**Band gap screening of crystals of space group Pmn2_1**

Goal: pick, from 9 crystals of space group Pmn2_1, a crystal with a band gap of 6.191 eV within 0.200 eV. The band gap comes from WC runs in ABINIT 10.8.3, one candidate at a time. We relax all structures with PBEsol before these calculations.

Each candidate's mean atomic mass is already known and appears below.

```json
[
  {"candidate": "WSiC2", "mean atomic mass (u)": 59.0},
  {"candidate": "Mg2TeS", "mean atomic mass (u)": 52.1},
  {"candidate": "GaHO2", "mean atomic mass (u)": 25.7},
  {"candidate": "PtIrSi2", "mean atomic mass (u)": 110.9},
  {"candidate": "Mg2TeSe", "mean atomic mass (u)": 63.8},
  {"candidate": "NbTeO", "mean atomic mass (u)": 78.8},
  {"candidate": "AlHO2", "mean atomic mass (u)": 15.0},
  {"candidate": "InHO2", "mean atomic mass (u)": 37.0},
  {"candidate": "ScHO2", "mean atomic mass (u)": 19.5}
]
```

Earlier results show a trend within crystals of space group Pmn2_1. A higher mean atomic mass mostly comes with a smaller band gap, which points to the next candidate. Starting with Mg2TeS, we obtain 1.711 eV. That is too low, so the next candidate has a lower mean atomic mass: AlHO2, at 15.0 u. It gives 6.083 eV. That value meets the target, which identifies this crystal and ends the search.